The aim is the pressure at which Sr2CaWO6 (Fm-3m) has a change in volume per atom of −5.2 % (tolerance 0.2 %). Runs were done with PBEsol in VASP. There are no runs outside 2, 4, 6 and 8 GPa, so intermediate settings cannot be checked.

A first run at 2 GPa yields −1.5 %. Result of the first run is too high, and it was taken at the outermost setting. The search therefore continues on the only side left, with 6 GPa, giving −4.1 %. A straight-line estimate through the last two runs gives about 7.7 GPa. Running the nearest setting, 8 GPa, yields −5.3 %. This meets the target within the tolerance. Total: three runs.

The full list of runs, in order of execution:

| pressure (GPa) | change in volume (%) |
|---|---|
| 2 | −1.5 |
| 6 | −4.1 |
| 8 | −5.3 |